Share of B replaced by Al as a means of setting the lattice parameter c of GaBP2 (R3m)

We determine the share of B replaced by Al at which the lattice parameter c of GaBP2 (R3m) reaches 18.4719 Å to within 0.0700 Å, using PBE calculations performed with VASP 6.6.1. The set of settings at which runs were possible comprises 0, 33.3, 66.7 and 100 % and no others.

The first run, at 100 %, gives 19.0721 Å.

A result that is too high at the outermost setting leaves only one direction open. The subsequent run therefore used 66.7 %, for which the value was 18.4648 Å.

This falls within the tolerance, and the search is accordingly concluded.

Between the runs, a value of exactly 18.4719 Å is expected near 67.1 %.